**Search over pressure for a wanted band gap of Y3CF5 (P-62m)**

At which pressure does the band gap of Y3CF5 (P-62m) reach 1.09 eV within 0.02 eV? Determined by calculations with WC in FLEUR MaX-R8.1. Crystal structures relaxed with r2SCAN before these calculations. Calculations can be run at 0, 2, 4 and 6 GPa and at no other settings.

At 0 GPa the value is 1.20 eV. The first run used the extreme setting, and its value was too high, so only settings on one side remain. Next is 4 GPa, giving 0.99 eV. A straight line through the last two runs reaches the target at about 2.1 GPa. The nearest available setting, 2 GPa, gives 1.09 eV. The search is complete after three runs, as this result lies within tolerance.